### Adjustment of the volume per atom of SbAs3 (Pm) by variation of pressure

The target is a volume per atom of 22.85 Å³ ± 0.04 Å³ for SbAs3 (Pm). The pressure is varied, and each setting is evaluated with PBEsol in VASP. Calculations are available only at 0, 0.5, 1 and 2 GPa.

At 0 GPa, the first calculation yielded 23.31 Å³. As the result is too high and pressure lowers the volume per atom, the search was moved accordingly. With 0.5 GPa, 23.06 Å³ was obtained. A linear estimate from the last two results places the target near 0.92 GPa. The closest available setting is 1 GPa, which gave 22.85 Å³. With this result inside the tolerance, the search was concluded after three runs.